### Bulk modulus as a selection criterion for crystals that contain oxygen

The task is to find, among 13 crystals that contain oxygen, one with a bulk modulus of 191 GPa to within 6 GPa. Candidates are calculated one by one with PBEsol in VASP.

The table below lists the formation energy for each candidate, taken from earlier calculations.

```
candidate,formation energy (eV/atom)
NaCNO (R3m),-0.97
Ag3IO (Pm-3m),-0.09
GaBiTeO6 (P312),-1.47
Zn4SiGeO8 (P3m1),-1.76
Si3SnO8 (P2),-2.44
Sr2CuO3 (Immm),-2.19
NaLaTi2O6 (P4/mmm),-3.17
Ba2WTeO8 (I-4),-2.26
BaNaHfNbO6 (F-43m),-3.05
BaTeO4 (I4_1/a),-1.82
Ba2CaPbO (P4/mmm),-1.43
PbZrO3 (cubic perovskite),-2.52
Mg2GaIn3O8 (R-3m),-2.02
```

For crystals that contain oxygen, earlier calculations indicate that the bulk modulus is mostly lower where the formation energy is higher. The selection of candidates follows this trend. The search begins with NaCNO, which gives 27 GPa. The value lies below the target, so BaNaHfNbO6, whose formation energy of -3.05 eV/atom is lower, is calculated next, giving 182 GPa. Linear estimation from the last two results points to a formation energy near -3.17 eV/atom. NaLaTi2O6, whose formation energy is -3.17 eV/atom, is the closest left, and it gives 192 GPa. This crystal meets the target within the tolerance and is the one sought, found after three runs.